Target: a Young's modulus of 216 GPa ± 7 GPa for Al2O3 (R-3c). Setting varied: share of Al replaced by Ga. Method: SevenNet-l3i5, run in SevenNet. Runs are possible only at the following settings: 0, 25, 50, 75 and 100 %.

First run: 50 %, giving 277 GPa.

The result exceeds the target. A second run, at 25 %, shows the direction and gives 309 GPa.

A linear estimate from the last two runs gives about 98 %. The next run uses the nearest setting, 100 %, and gives 218 GPa.

The result is close enough to 216 GPa, and the search is complete after three runs.